**Search over share of Ir replaced by Rh for a target Debye temperature in AlIr (CsCl type)**

The aim here is to find the share of Ir replaced by Rh at which the Debye temperature of AlIr (CsCl type) reaches 503.70 K within 5.00 K, using PBEsol calculations in Quantum ESPRESSO. Runs are available at 0, 25, 50, 75 and 100 % and at no other settings, which means the setting in question can only be one of these.

The search begins at 75 %, where the result is 462.98 K.

As the result is too low and the direction of change is not yet known, the next run is placed at 25 %, which yields 428.90 K.

The previous step moved away from the target, so the calculation is repeated at 100 %, on the other side, giving 502.13 K.

The result is within the tolerance of the target, which concludes the search.

The following table gathers these runs, ordered as they were performed.

| share replaced (%) | elastic Debye temperature (K) |
|---|---|
| 75 | 462.98 |
| 25 | 428.90 |
| 100 | 502.13 |